Here the task is to pick, out of 10 crystals of space group R3m that contain nitrogen, one whose band gap is 0.311 eV, within 0.030 eV. Each candidate is run separately with PBE in SIESTA. All calculations start from structures already relaxed with PBEsol. Each candidate's mean atomic mass is already available and listed here.

| candidate | mean atomic mass (u) |
|---|---|
| HfTiCN | 63.1 |
| In8As4PN3 | 80.7 |
| YSc2GaN4 | 38.1 |
| YSc2Ga2N5 | 38.8 |
| Al2In2As3N | 65.3 |
| TiTaCN | 63.7 |
| YSc2In2N5 | 47.8 |
| ZrHfCN | 73.9 |
| YSc2Al2N5 | 30.3 |
| Y3Sc3InN7 | 43.9 |

Among crystals of space group R3m that contain nitrogen, a higher mean atomic mass mostly goes with a smaller band gap, at least in earlier results. That is a useful guide here. First up is YSc2GaN4, which gives 0.484 eV. To bring the value down, Y3Sc3InN7 is next, as its mean atomic mass is higher (43.9 u). The result is 0.302 eV. With that, the search is over, since this crystal meets the target within tolerance.